The goal is a band gap of 0.67 eV for InGe2SbS5 (single layer), within 0.01 eV. The setting varied is the biaxial strain in its plane. Calculations use PBE in the unnamed plane-wave code. Calculations are restricted to the settings 0, +1.2, +2.4 and +3.6 %.

The starting setting is 0 %. The calculated value there is 0.86 eV. With +2.4 %, the second run gives 0.79 eV. It is chosen because the first run, made at the end of the range, gave a value that is too high. Only one side of the range was left to search.

The last step went in the right direction but not far enough. The next run goes further, to +3.6 %. It gives 0.67 eV. This value lies within the tolerance. The search is complete after three runs.